Which of 10 crystals of three elements has a volume per atom of 10.62 Å³, within 0.90 Å³? The volume per atom is calculated for one candidate at a time, with PW91 in SIESTA.

The mean atomic mass is already available for each candidate. It is shown in the table.

```
candidate  structure  mean atomic mass (u)
Zr4Si5Ge3         Cm                    60
Pb6SeS5        P-6m2                   124
Ba2CuTe3         P-6                   120
RbAuSe          Cmcm                   120
Zr3Ti3N4          Cm                    47
W2SiGe          Pmm2                   117
GeSb2Se4       I-4m2                    90
Li6AgHg       P4/mmm                    44
Cd4Te3Se          Cm                   114
LiNbO3           R3c                    30
```

Earlier results for crystals of three elements suggest a rule. A higher mean atomic mass mostly comes with a larger volume per atom. Candidates were chosen with this in mind.

The search begins with Ba2CuTe3, which gives 48.98 Å³.

The result is above the target. So the next candidate has a lower mean atomic mass: LiNbO3, at 30 u. It gives 10.94 Å³.

This crystal is therefore the one sought.